The question here is at which pressure the density of TaN (rock salt) reaches 15.16 g/cm³, within 0.02 g/cm³. It is answered with r2SCAN calculations in the unnamed plane-wave code. Calculations for this entry are available only at -2, -1, 0, 0.7, 1.8, 4.2, 9, 18, 30, 45 and 60 GPa.

At 4.2 GPa, the starting point, the calculation yields 15.42 g/cm³. Given that pressure raises the density, a result that is too high calls for a move toward 1.8 GPa. The run there gives 15.32 g/cm³. By a linear estimate from the last two runs, the target should lie near -2.04 GPa. Using the closest available setting, -2 GPa, gives 15.15 g/cm³. This result lies within the tolerance, and the search ends.